This section determines the biaxial strain in the (010) plane that brings the density of W3C (Pnma) to 18.03 g/cm³ within 0.01 g/cm³. The calculations use MACE-MPA-0 in MACE. The calculations cover only the settings -2.4, -1.6, -0.8 and 0 %.

We begin at 0 % and obtain 17.79 g/cm³.

So far the value is too low. Given that stretching a crystal usually lowers its density, the search turns to -1.6 %, where the calculation yields 17.99 g/cm³.

The last step goes the right way but not far enough, so we move on to -2.4 %. It gives 18.03 g/cm³.

The value falls within the tolerance, which concludes the search.

The runs discussed so far are summarised in the following table, in chronological order.

| strain (%) | density (g/cm³) |
|---|---|
| 0 | 17.79 |
| -1.6 | 17.99 |
| -2.4 | 18.03 |